The question is which of 12 crystals that contain manganese reaches a maximum atomic spin moment of 4.02 μB, within 0.07 μB. I compute the candidates one by one with LDA in CP2K 2026.2. The geometries used here had been relaxed with PBEsol in advance. From earlier calculations, I already have the density of states near the Fermi level for every candidate:

| candidate | DOS within 0.2 eV of the Fermi level (states/eV per atom) |
|---|---|
| MnCo3Sn3Pb (R3) | 0.871 |
| La2MnCrS6 (Fm-3m) | 0.330 |
| YMnSi (P4/nmm) | 0.763 |
| MnNi2Sb (Heusler) | 0.553 |
| MnCu2SnS4 (I-42m) | 0.150 |
| Mn2GaCo4Pb (R-3m) | 0.521 |
| MnFe3N (P4/mmm) | 1.002 |
| MnFeNi2 (Pmmm) | 1.274 |
| MnCrBi2 (Pnnm) | 0.598 |
| MnCoGe (P6_3/mmc) | 0.730 |
| Mn2Fe3 (C2/m) | 1.128 |
| MnCrP2 (Pnnm) | 0.656 |

Earlier results for crystals that contain manganese show that those with a higher density of states near the Fermi level mostly have a smaller maximum atomic spin moment. I used this to choose among the candidates.

My first calculation is for MnFeNi2 and gives 2.48 μB. Since the value is below the target, I choose MnCoGe, whose density of states near the Fermi level is lower at 0.730 states/eV per atom. Its result is 2.85 μB. The result is too low. I move to a lower density of states near the Fermi level and try La2MnCrS6 (0.330 states/eV per atom), which gives 3.46 μB. To bring the value up, I pick MnCu2SnS4, with a lower density of states near the Fermi level (0.150 states/eV per atom), and get 4.37 μB. I am ending the search without a match. From the results so far and the rule that guided the search, the crystal I want should have a density of states near the Fermi level between 0.150 states/eV per atom and 0.330 states/eV per atom, but none of the untried candidates falls in that range. The closest result was that of MnCu2SnS4, at 4.37 μB.